**On the pressure required for a chosen lattice parameter c in Sc2GaN3 (Immm)**

At which pressure does the lattice parameter c of Sc2GaN3 (Immm) reach 9.25 Å, within 0.01 Å? Calculations with PBE in VASP are used to find out. Results can be obtained at 0, 5, 10 and 20 GPa, but not at intermediate settings.

The search begins at 0 GPa, which gives 9.32 Å.
It is established that pressure usually shortens the lattice parameters. With the value so far too high, the search continues at 10 GPa. The result is 9.19 Å.
A linear estimate from the last two results puts the target near 5.4 GPa. The closest setting available, 5 GPa, gives 9.25 Å.
This meets the tolerance. The search is complete.